## Tuning the mean nearest-neighbour distance of Mo (bcc) by share of Mo replaced by Ru

For Mo (bcc), the share of Mo replaced by Ru is sought at which the mean nearest-neighbour distance comes to 2.673 Å, with a tolerance of 0.006 Å. Each run uses RPBE as implemented in GPAW 26.7.0. The available runs are restricted to the settings 0, 25, 50, 75 and 100 %.

A first calculation at 100 % gives 2.655 Å.

Because the initial run was made at the extreme setting and its value was too low, the search could continue in one direction only. At 75 % the value is 2.686 Å. No setting meets the tolerance. The target of 2.673 Å lies between the results for the neighbouring settings 75 % and 100 %, but neither is close enough. The nearer of the two is 75 %, with 2.686 Å. Linear interpolation between the two results reaches the target at about 85 %.